Tuning the mean nearest-neighbour distance of Al4SnO8 (C2/m) through the biaxial strain in the (001) plane

The question is at what biaxial strain in the (001) plane the mean nearest-neighbour distance of Al4SnO8 (C2/m) equals 1.802 Å, give or take 0.001 Å. Each run is a rigid-ion Morse calculation in LAMMPS. Calculations can be done at -1.5, -0.75, 0, +0.75 and +1.5 % and at no other setting.

A first run at 0 % comes out at 1.791 Å. So far the result is too low. We know that stretching a crystal usually moves its atoms apart. That points to +1.5 %, which gives 1.802 Å. Good enough. The search is finished.